Finding a crystal with a set density among crystals that contain platinum

Which of 15 crystals that contain platinum has a density of 8.6 g/cm³, within 0.5 g/cm³? The density is calculated with CHGNet 0.3.0 in the chgnet package, one candidate at a time. For all candidates, the mean atomic mass is known in advance:

```
candidate             mean atomic mass (u)
YPt2Si2 (P4/nmm)                     107.0
FePt3 (P4/mmm)                       160.3
NiPtSi2 (Pmc2_1)                      77.5
Cu3Pt (Cu3Au type)                    96.4
PtW (Pmma)                           189.5
GaPt3 (Cu3Au type)                   163.7
Al2CoPt (P3m1)                        77.0
MnFePt6 (P4/mmm)                     160.2
YPtBi (half-Heusler)                 164.3
Pt2Mo (Immm)                         162.0
AlPt3 (Cu3Au type)                   153.1
VPt3 (Cu3Au type)                    159.0
PtIr (R-3m)                          193.7
PtIr (C2/m)                          193.7
CoPtSeO (R3m)                         87.2
```

The mean atomic mass serves as a guide here, since earlier results for crystals that contain platinum show that a higher mean atomic mass mostly comes with a higher density.

Starting with YPt2Si2, the density comes out at 10.2 g/cm³.

The value exceeds the target, so the next candidate has a lower mean atomic mass. Cu3Pt, at 96.4 u, gives 12.3 g/cm³.

The result for Cu3Pt moved away from the target, against the rule of thumb, so the mean atomic mass is not all that matters. Since that is too high, Al2CoPt, with a lower mean atomic mass of 77.0 u, is next. Result: 8.9 g/cm³.

This crystal matches the target value 8.6 g/cm³, so the search stops after three runs.